This memo covers a search through 8 crystals with the cubic perovskite structure for a volume per atom of 12.7 Å³, with a tolerance of 1.0 Å³. I run revPBE calculations in VASP on one candidate at a time. The mean atomic mass is already known for every candidate and is listed below.

\begin{tabular}{lr}
\hline
candidate & mean atomic mass (u) \\
\hline
GdVH3 & 42 \\
CsPbCl3 & 89 \\
KFeF3 & 30 \\
KTaO3 & 54 \\
CsSnI3 & 126 \\
BaZrO3 & 55 \\
SrVO3 & 37 \\
CsCaF3 & 46 \\
\hline
\end{tabular}

I picked the candidate using earlier results for crystals with the cubic perovskite structure, where the volume per atom is mostly larger when the mean atomic mass is higher.

I began with CsPbCl3. Its volume per atom comes out as 39.6 Å³.

That is too high, so the next candidate should have a lower mean atomic mass. I chose SrVO3, whose mean atomic mass is 37 u. It gives 11.8 Å³.

This is the crystal I was looking for, so the search ends here.